Matching a wanted effective electron mass among crystals that contain yttrium

This search runs through 10 crystals that contain yttrium, one PBEsol calculation in CP2K 2026.2 at a time, until an effective electron mass of 2.0 mₑ, within 0.1 mₑ, turns up. We take the structures as relaxed with PBE and do not relax them again. From earlier calculations, the minimum direct gap of each candidate is known. The values are as follows.

```
candidate  structure  minimum direct gap (eV)
YAlN2           C2/m                    2.015
LaYSc2O6         R32                    3.866
LaYO3           Pnma                    4.712
LuYTa2O8          P2                    4.385
Y2Sc3GaN6         Cm                    0.744
Y2Al3BN6        P3m1                    1.665
LaYAl2O6      P4/mmm                    3.347
LaYNb2O8          C2                    3.703
LuY3O6            R3                    4.354
YSc2AlN4       I-4m2                    0.332
```

Earlier results for crystals that contain yttrium show that those with a larger minimum direct gap mostly have a larger effective electron mass as well. This trend guides the choice of candidates. For Y2Sc3GaN6, the first candidate, the calculation returns 0.3 mₑ. To raise the value, we try LuYTa2O8, with a minimum direct gap of 4.385 eV, which is larger. It returns 2.0 mₑ. That matches the target of 2.0 mₑ, and the search ends after two runs.